I sought the strain along [100] under uniaxial stress at which the volume per atom of Nb2O5 (Cmmm) comes to 13.791 Å³ with a tolerance of 0.006 Å³, running PBEsol calculations in Quantum ESPRESSO at several settings. The available data are limited to the settings -0.8, 0, +0.8 and +1.6 %.

The first run, at 0 %, gives 13.746 Å³. The value so far is too low. Since stretching a crystal usually gives it more volume, I move to +1.6 %, which gives 13.834 Å³. The straight line through the previous two results meets the target near +0.82 %. I chose +0.8 % as the closest setting and obtained 13.791 Å³. That is close enough to 13.791 Å³, and the search is complete.